Screening crystals that contain carbon for a target density

Here we search for a density of 8.9 g/cm³, within 0.3 g/cm³, among 9 crystals that contain carbon. Candidates are calculated one at a time with MACE-MPA-0 in MACE 0.3.16.

For every candidate, the mean atomic mass is known in advance. Here are the values:

```
candidate	structure	mean atomic mass (u)
Ti2MoCN2	P-3m1	38.62
Ta2WC3	Immm	96.96
HfTiC2	P4/mmm	62.59
HfV5CN5	P3m1	42.94
HfVC	P3m1	80.48
TiVC	P3m1	36.94
Si3Ge2C	P3m1	40.25
PbCO3	R3m	53.44
ZrTa5C6	C2/m	89.00
```

We pick candidates with one trend in mind. In earlier results for crystals that contain carbon, a higher mean atomic mass mostly came with a higher density. Our first run is for TiVC, which gives 5.1 g/cm³. That is too low, so the next candidate should have a higher mean atomic mass: HfTiC2, with 62.59 u. It gives 9.0 g/cm³. That meets the target of 8.9 g/cm³ within the tolerance, so this is the crystal we wanted.